# Which pressure gives VW2Si6 (Immm) the lattice parameter c we want

This search looks for the pressure that gives VW2Si6 (Immm) a lattice parameter c of 9.31 Å, within 0.01 Å. All runs use r2SCAN in VASP 6.6.1. The available settings are 0, 4, 8, 12 and 16 GPa, and no others can be run.

At 12 GPa, the first calculation gives 9.36 Å. The value so far is too high. Since pressure usually shortens the lattice parameters, the next setting to try is 16 GPa, and it gives 9.31 Å. With that, the result is inside the tolerance and no further runs are needed.